To identify which of 11 crystals of space group R3 has a density of 7.50 g/cm³ within 0.20 g/cm³, we compute the density of individual candidates sequentially with PET-MAD-S 1.6 in UPET.

Known values of mean atomic mass for the candidates are given below.

| candidate | mean atomic mass (u) |
|---|---|
| MgCdW2O6 | 60.04 |
| Li2HfWS6 | 56.86 |
| Hf3Si3N8 | 52.27 |
| Li2HfWSe6 | 85.00 |
| Ru4SiGe3 | 81.28 |
| Li2HfWO6 | 47.22 |
| Pd4SiSn3 | 101.24 |
| CoNi3Si4 | 43.42 |
| Au4SnSb | 171.39 |
| Si7Ge | 33.65 |
| Ge7Te6Se | 96.64 |

Earlier results for crystals of space group R3 show that those with a higher mean atomic mass mostly also have a higher density. This tendency guides the choice of candidates.

The initial candidate, Pd4SiSn3, returns a density of 9.41 g/cm³. This result is too high, so a crystal with a lower mean atomic mass is chosen next: Ru4SiGe3, with a mean atomic mass of 81.28 u. It gives 9.57 g/cm³. Contrary to the rule of thumb, Ru4SiGe3 moved the result away from the target. Evidently the mean atomic mass does not account for everything, and the search goes on. With the result too high, Hf3Si3N8 is selected for its lower mean atomic mass (52.27 u). Its calculated value is 7.49 g/cm³. This crystal is therefore the one sought, and the search ends after three runs.